Here the mean nearest-neighbour distance of ReSnSeS3 (P3m1) should come out at 2.5411 Å, within 0.0005 Å. The unknown is the pressure. We search for it with rVV10 runs in the unnamed code. Runs are only possible at 0, 0.5, 1 and 1.5 GPa.

The first run is at 0.5 GPa. It gives 2.5441 Å. So far the value is too high. Since pressure usually brings the atoms closer together, the search moves to 1.5 GPa. The result is 2.5381 Å. A straight line through the last two runs reaches the target at about 1.00 GPa. The nearest setting available is 1 GPa. It gives 2.5410 Å. This is within the tolerance, so the search ends.